**GaCu3N (Pm-3m): finding the right pressure for a target density**

Task: tune the pressure until GaCu3N (Pm-3m) has a density of 7.63 g/cm³, within 0.03 g/cm³. All runs are PBE in the unnamed code. The available settings are limited to 0, 2.5, 5, 7.5 and 10 GPa, and the answer must be sought among these.

Run 1 at 10 GPa gives 7.73 g/cm³. With the value too high and knowing that pressure raises the density, we step over to 7.5 GPa. That run gives 7.61 g/cm³. This falls within the tolerance of the target, and the search ends after two runs.